Among 15 crystals that contain sulfur, we looked for a crystal with a band gap of 1.549 eV, within 0.100 eV. Each candidate was calculated separately with MS2 in GPAW. The crystal structures had been relaxed beforehand with r2SCAN.

The following table lists the mean atomic mass, already known for each candidate.

\begin{tabular}{lrr}
\hline
candidate & structure & mean atomic mass (u) \\
\hline
KPH2SO3 & Cm & 19 \\
ZnAu2GeSe2S2 & Fmm2 & 94 \\
TiS2 & Fd-3m & 37 \\
Rb2Pt3Se2S2 & Cmmm & 109 \\
AuCSN & R3m & 64 \\
Zn3Cd3SeS5 & P3m1 & 64 \\
GaCdS2Cl & P2/m & 56 \\
Sn4TeSeS2 & C2/m & 93 \\
Mg4Se3S & P3m1 & 46 \\
Al4Te3S & Pm-3m & 65 \\
SnS & rock salt & 75 \\
Cd5Hg3SeS7 & P3m1 & 92 \\
ZrWSn2Se4S4 & C2/m & 80 \\
Sc2GaInS6 & R3 & 47 \\
K2SnBiAsS6 & P3 & 61 \\
\hline
\end{tabular}

Previous results for crystals that contain sulfur pointed to a smaller band gap in those with a higher mean atomic mass, and this served as the guide for the search.

1. First, Mg4Se3S was calculated, giving a band gap of 3.488 eV.
2. Since the value was too high, the next candidate had a higher mean atomic mass. This was SnS, with a mean atomic mass of 75 u, and it gave 0.000 eV.
3. A straight line through the last two results put the target at a mean atomic mass of about 62 u. Of the candidates left, K2SnBiAsS6 came nearest, at 61 u, and it gave 1.512 eV.

With this result close enough to 1.549 eV, the search among the crystals was complete.